### Finding a crystal with a given maximum zone-centre phonon frequency without LO shift among crystals that contain yttrium

Which of 8 crystals that contain yttrium has a maximum zone-centre phonon frequency without LO shift of 684 cm⁻¹, within 4 cm⁻¹? To answer this, the maximum zone-centre phonon frequency without LO shift of one candidate after another is calculated with SevenNet-l3i5+D3(BJ) in SevenNet.

The volume per atom of each candidate is already known from earlier calculations and is listed in the table below.

```
candidate  structure  volume per atom (Å³)
Y2ScAlN4       P-42m                15.020
YAlO3            R32                11.445
YGa2InO6       P-3m1                12.178
YGaO3            R32                12.243
LuYSc2O6         R32                12.371
YInO3            R32                13.880
YSc2TiO6         R32                12.124
YAgI2F2          R3m                25.577
```

Among crystals that contain yttrium, a larger volume per atom has mostly gone together with a lower maximum zone-centre phonon frequency without LO shift in earlier results, and the search uses this as a guide.

The search starts with YAgI2F2. Its calculated maximum zone-centre phonon frequency without LO shift is 529 cm⁻¹.

The value is below the target. The next candidate therefore has a smaller volume per atom: LuYSc2O6, at 12.371 Å³, gives 687 cm⁻¹.

This crystal is therefore the one that was looked for, and the search ends here.